The question is which pressure brings the elastic constant C44 of AlRu (CsCl type) to 150.3 GPa, within 1.0 GPa. It is answered by PBEsol calculations carried out with Quantum ESPRESSO. Runs are available at 0, 3, 6 and 12 GPa and at no intermediate or further settings.

The first calculation is done at 0 GPa and gives 138.0 GPa. The first run used a setting at one end of the available range, and the result was too low. Only settings on one side are therefore left, and 3 GPa was run next. It gave 144.1 GPa. A linear estimate from the last two results gives about 6.0 GPa. The closest setting that can be used is 6 GPa, and it gives 150.0 GPa. This is within the tolerance, so the search ends after three runs.